Using LDA in VASP 6.6.1, we look for the strain along [0001] under uniaxial stress that brings the transverse strain of Sr3ZrTi2O9 (P-3m1) to 0.38 %, allowing a tolerance of 0.08 %. No settings other than -3, -1.5, +1.5 and +3 % were considered in the runs.

At +3 %, the initial run returns -0.81 %. The current value is too low, and the physics offers a clear guide here: a crystal that is stretched in one direction usually shrinks across it. Following this, the search turns to -1.5 %, where the value is 0.43 %.

This meets the target of 0.38 % within the tolerance, which concludes the search after two runs. To reach exactly 0.38 %, an interpolation between the runs suggests a setting of about -1.32 %.